The aim is to find the pressure that brings the volume per atom of ZrTiPb2O6 (Pmm2) to 13.050 Å³, to within 0.080 Å³. Each run is a calculation with PET-OMat-S in UPET. Calculations are available only at 0, 5, 10 and 15 GPa.

The calculation at 0 GPa, the first in the series, gives 14.343 Å³. The value found up to this point is too high. Pressure lowers the volume per atom, so the search moves to 5 GPa, where the result is 13.564 Å³. A straight line through the last two runs reaches the target at about 8.3 GPa. The nearest available setting is 10 GPa, which gives 13.091 Å³. The target is reached within the tolerance, and the search finishes here.